The task is to find, among 9 crystals of four elements, one with a minimum direct gap of 2.067 eV ± 0.060 eV. Candidates are calculated one by one with MS2 in GPAW. Before these calculations, all crystal structures had been relaxed with rev-vdW-DF2. The mean atomic mass of each candidate is already known:

| candidate | structure | mean atomic mass (u) |
|---|---|---|
| AlB3PN3 | Imm2 | 16.6 |
| Pb4TeSeS2 | Pm | 137.4 |
| Ge4TeSeS2 | Pm | 70.2 |
| AlB3SbN3 | Imm2 | 27.9 |
| SiAs2TeO8 | Pm | 36.1 |
| MoSiAs2O8 | Pm | 33.5 |
| Sn4AsClF4 | Cm | 66.1 |
| Sn4TeSeS2 | Pm | 93.2 |
| MgGeSn2O4 | Cm | 49.8 |

Earlier results for crystals of four elements show that a higher mean atomic mass mostly goes with a smaller minimum direct gap. This guides the choice among the candidates. The search starts with Sn4AsClF4, whose minimum direct gap is 0.566 eV. That is too low. The next candidate has a lower mean atomic mass. It is AlB3SbN3, at 27.9 u, and it gives 2.023 eV. This is the crystal sought. The search took two runs.